The aim is to find the biaxial strain in the (10-10) plane that gives GaAlN2 (P3m1) a mean nearest-neighbour distance of 1.923 Å, within 0.001 Å. This is worked out with a series of calculations using PBEsol in VASP 6.6.1. The choice is limited to the settings that can actually be calculated, namely 0, +0.5, +1 and +1.5 %.

The search opens at 0 %, with a result of 1.912 Å. Physics gives a clear hint here, since stretching a crystal usually moves its atoms apart. As the value so far is too low, the next step is +1 %, which yields 1.920 Å. A linear estimate from the last two runs points to about +1.38 %. The nearest setting we can use is +1.5 %, and it gives 1.923 Å. With this result inside the tolerance, the search is complete after three runs.

The table below lists every run described above, in the order in which they were made.

| strain (%) | mean nearest-neighbour distance (Å) |
|---|---|
| 0 | 1.912 |
| 1 | 1.920 |
| 1.5 | 1.923 |